We look for the pressure that brings the lattice parameter c of SnSiO4 (C2) to 8.37 Å, within 0.04 Å, using PBE calculations in VASP. Runs are possible only at the following settings: 0, 1.5, 3 and 4.5 GPa.

Starting at 0 GPa, the result is 9.00 Å. 3 GPa is chosen next, because the value is too high and pressure usually shortens the lattice parameters. It gives 8.48 Å. Right direction, too short a step. Going further, to 4.5 GPa, gives 8.30 Å. The target 8.37 Å lies between the results of the neighbouring settings 3 GPa and 4.5 GPa, yet both miss the tolerance. Closest: 4.5 GPa, giving 8.30 Å. Linear interpolation puts the target at about 3.9 GPa.